With LDA in VASP, 11 crystals that contain magnesium are calculated one at a time until a band gap within 0.10 eV of 2.45 eV is found.

The candidates and their formation energy, as obtained in earlier calculations, are set out below.

| candidate | structure | formation energy (eV/atom) |
|---|---|---|
| CaMgCo4S8 | F-43m | -0.85 |
| MgV2CdO7 | C2 | -2.55 |
| MgZn4HgS6 | R3m | -0.86 |
| MgZn3Cd2Se6 | P31m | -0.69 |
| Mg2ZnHg3Te6 | Cm | -0.40 |
| MgZn2S3 | Imm2 | -1.09 |
| Mg2Co3Ni3C2 | Pmmm | -0.19 |
| Mg4Sb2Se | P4/mmm | -0.36 |
| Mg2SnPI3 | P4/mmm | -0.73 |
| Mg6Te3SeS2 | Cm | -1.11 |
| Mg4ZnCdO6 | P2/m | -2.53 |

Among crystals that contain magnesium, earlier calculations indicate that a higher formation energy usually goes with a smaller band gap, and the search is guided accordingly.

1. CaMgCo4S8 is calculated first, giving a band gap of 0.61 eV.
2. Too low. Moving to a lower formation energy, the search takes Mg4ZnCdO6, whose formation energy is -2.53 eV/atom, and obtains 2.64 eV.
3. The result exceeds the target. The next candidate therefore has a higher formation energy: MgZn2S3 (-1.09 eV/atom), which gives 2.47 eV.

The result matches the target of 2.45 eV, so this crystal is the one looked for, found after three runs.